For 10 crystals of four elements, the question is which one reaches a Debye temperature of 654.75 K within 20.00 K. One candidate after another is calculated with MACE-MPA-0, using MACE 0.3.16.

For each candidate, the mean nearest-neighbour distance is known from earlier calculations and is given here.

```
candidate	mean nearest-neighbour distance (Å)
SrAl2SnO6 (R3)	1.9730
Cs4MnCoS4 (I222)	2.7798
ZrNi3Si3Ge (Pm)	2.3591
In4SbAsP2 (I-42m)	2.6476
TiSiSn2O8 (C2/m)	1.8926
Cs2InAuI6 (P4/mmm)	3.1985
TaAlMoC (P-6m2)	2.3072
Al3AsPN (P3m1)	2.1554
MgSc4ZnS8 (F-43m)	2.4684
Na2Al3AgO6 (C2/c)	2.0577
```

Guided by earlier results for crystals of four elements, in which a larger mean nearest-neighbour distance mostly came with a lower Debye temperature, the search picks its candidates accordingly.

1. The first candidate is ZrNi3Si3Ge, with a calculated Debye temperature of 368.80 K.
2. Since the result falls short of the target, the next candidate is TiSiSn2O8, with a smaller mean nearest-neighbour distance of 1.8926 Å. Its result is 660.68 K.

This crystal is therefore the one sought, and the search ends.